### Change in volume per atom of SiC (wurtzite) tuned by pressure

The question was at which pressure the change in volume per atom of SiC (wurtzite) came to −6.591 %, within 0.300 %. This was answered by LDA calculations in Quantum ESPRESSO 7.5. The runs were limited to 5, 10, 15 and 20 GPa. No other settings were possible.

Run 1 was made at 20 GPa and gave −7.251 %. The first run had used a setting at one end of the range, and its result was too low. Only settings on one side were left, so 15 GPa came next. It gave −5.664 %. No setting met the target of −6.591 %. The neighbouring settings 15 GPa and 20 GPa bracketed it, but neither result was within the tolerance. The closest was 20 GPa, with −7.251 %. A straight line between the two results reached the target at about 17.9 GPa.